Goal: find which of 10 boron interstitials in crystals that contain silicon comes to a defect formation energy of 1.728 eV, within 0.200 eV. I ran r2SCAN in VASP 6.6.1, one candidate after another.

For each candidate, the maximum shift of a host atom from earlier calculations is as follows.

| candidate | crystal structure | defect | max. shift of a host atom (Å) |
|---|---|---|---|
| SiP2 | Pa-3 | B interstitial, cell of 25 atoms | 0.8 |
| Zr4HfTiSi4 | P4/m | B interstitial, cell of 31 atoms | 0.3 |
| ZrSi2 | Cmcm | B interstitial, cell of 31 atoms | 0.3 |
| NbWMoSi6 | Fmm2 | B interstitial, cell of 28 atoms | 0.3 |
| TaW2MoSi8 | P2/m | B interstitial, cell of 25 atoms | 0.3 |
| SiB3 | Imma | B interstitial, cell of 33 atoms | 1.2 |
| HfSi | Pnma | B interstitial, cell of 33 atoms | 0.3 |
| SrSi2 | P4_132 | B interstitial, cell of 25 atoms | 0.7 |
| CoSi | P2_13 | B interstitial, cell of 33 atoms | 0.3 |
| Zr3Ti2Si3 | P6_3/mcm | B interstitial, cell of 33 atoms | 0.0 |

I chose the next candidate using a trend from earlier results for boron interstitials in crystals that contain silicon: where the maximum shift of a host atom is larger, the defect formation energy is mostly higher as well.

1. I began with the B interstitial in NbWMoSi6 and got 0.887 eV.
2. Since the result is below the target, I picked the B interstitial in SiP2, with a larger maximum shift of a host atom of 0.8 Å. Its result is 1.550 eV.

This crystal is the match, and the search is finished after two runs.